Biaxial strain in the (001) plane as a control on the band gap of LiBiTeO6 (Imma)

The aim here is to find the biaxial strain in the (001) plane at which LiBiTeO6 (Imma) attains a band gap of 0.628 eV, to within 0.008 eV. The band gap is computed with r2SCAN in the unnamed plane-wave code. It should be kept in mind that the calculations were restricted to 0, +0.5, +1 and +1.5 %.

Starting at 0 %, the result is 0.784 eV. With the extreme setting already giving too high a value, the search can only proceed in one direction. The next run therefore uses +1 %, and the value it gives is 0.681 eV. From a linear estimate based on the last two runs, the target should lie near +1.51 %. A run at the nearest available setting, +1.5 %, gives 0.630 eV. The value falls within the tolerance, and the search stops here, having used three runs.